Selection of crystals that contain titanium with a given minimum direct gap

This section looks for a minimum direct gap of 0.671 eV, to within 0.100 eV, among 12 crystals that contain titanium. The minimum direct gap of each candidate is computed separately with PBEsol in Quantum ESPRESSO 7.5. For each candidate, the mean nearest-neighbour distance from earlier calculations is given in the table.

```
candidate              mean nearest-neighbour distance (Å)
TiSnPb2S6 (Amm2)                                      2.41
HfTiPb2O6 (I4mm)                                      2.06
Mg2HfTiO6 (R3)                                        1.96
TiNiSi (half-Heusler)                                 2.39
SrTiSnPbO6 (P4/mmm)                                   2.14
SrTiBi2O6 (R32)                                       2.06
Ti2CO6 (C2)                                           1.56
Sr2TiSnO6 (I4/m)                                      2.09
TiGe2O6 (C222)                                        1.75
Ti3Bi4O12 (I4/mmm)                                    2.03
CaTiO3 (P4mm)                                         1.97
BaTiSe3 (P3m1)                                        2.69
```

Since earlier results for crystals that contain titanium mostly pair a larger mean nearest-neighbour distance with a smaller minimum direct gap, the candidates are chosen accordingly.

The search begins with Mg2HfTiO6. Its minimum direct gap is 3.912 eV.

Being above the target, this calls for a larger mean nearest-neighbour distance. TiSnPb2S6, at 2.41 Å, gives 1.287 eV.

This lies above the target. With its larger mean nearest-neighbour distance of 2.69 Å, BaTiSe3 is calculated next and gives 0.616 eV.

The crystal matches the target value 0.671 eV within the tolerance, which ends the search.